The minimum direct gap of NaHF2 (R-3m) depends on the pressure. We look for the pressure that gives 13.41 eV, within 0.02 eV. For this we run GLLB-SC calculations in GPAW. The atomic positions and cells had already been relaxed with PBEsol. The calculations can be done only at 0, 2, 4 and 6 GPa.

We begin with 4 GPa. This gives 13.57 eV. We are above the target. With one run, the trend is unknown. The next run is at 0 GPa and gives 13.26 eV. The last two runs give a linear estimate of about 1.9 GPa. The nearest available setting is 2 GPa. There we get 13.42 eV. This value is close enough to the target. No further runs are needed.